Effective electron mass of K2GeSnCl6 (Pm) as a function of biaxial strain in the (100) plane

This entry determines the biaxial strain in the (100) plane at which the effective electron mass of K2GeSnCl6 (Pm) reaches 1.481 mₑ, within 0.020 mₑ, using PBEsol calculations in VASP 6.6.1. Runs exist for -1.5, -0.75, 0, +0.75 and +1.5 % only.

The search begins at 0 %, with a result of 1.287 mₑ.

Too low, and with only one point the trend is unknown. A run at -1.5 % gives 1.178 mₑ.

Going the other way, to +0.75 %, gives 1.366 mₑ.

Drawing a straight line through the two latest results puts the target near +2.13 %. At +1.5 %, the nearest setting, the result is 1.491 mₑ.

Here the result is close enough to 1.481 mₑ to fall within the tolerance, which ends the search.

In the table that follows, each run is given in the order it was carried out.

| strain (%) | electron mass (mₑ) |
|---|---|
| 0 | 1.287 |
| -1.5 | 1.178 |
| 0.75 | 1.366 |
| 1.5 | 1.491 |